Here the goal is a density of 10.639 g/cm³, to within 0.300 g/cm³, and the candidates are 10 crystals of space group P-3m1. Using PBEsol in GPAW 26.7.0, we calculate them one at a time.

The mean atomic mass of every candidate is already known:

```
candidate   mean atomic mass (u)
LiCdB2                        35
Fe8Ni3Pt                      68
Sr3SO2                        54
Cd2HgF6                       60
ScInCu2O4                     44
Y3ZnAg2                       91
Al6NiCu2                      39
HfMo2N3                       69
TiSnO4                        38
Mg2AlGaAu4                   117
```

Among crystals of space group P-3m1, a higher mean atomic mass has mostly gone together with a higher density in earlier results. That helps decide which candidate to try.

We start with ScInCu2O4, which comes out at 5.548 g/cm³. That is too low, so the next pick has a higher mean atomic mass: Y3ZnAg2, at 91 u. It gives 6.717 g/cm³. The value lies below the target. A crystal with a higher mean atomic mass should help, so Mg2AlGaAu4 (117 u) is next, giving 10.826 g/cm³. This crystal fits the target of 10.639 g/cm³, and the search ends here.